The goal is to find the share of Cl replaced by Br that brings the maximum zone-centre vibration frequency of ZrHfCl8 (P2) to 375.08 cm⁻¹, with a tolerance of 3.00 cm⁻¹. Each run is a MACE-MPA-0+D3(BJ) calculation in MACE. In this exercise, calculations are limited to 0, 25, 50, 75 and 100 %.

Our first run is at 75 %. The result is 358.74 cm⁻¹. That is too low. One run does not show which way to go, so the second run is at 100 %. It gives 283.54 cm⁻¹. The last step went the wrong way, so the next run is on the other side, at 50 %. It gives 366.26 cm⁻¹. That moved toward the target, but not far enough. The next run is further on, at 25 %, and gives 381.28 cm⁻¹. None of the available settings works. The results for the neighbouring settings 25 % and 50 % lie on either side of 375.08 cm⁻¹, each outside the tolerance. The best we can offer is 25 %, at 381.28 cm⁻¹. A straight line between the two results gives about 35 % for the target.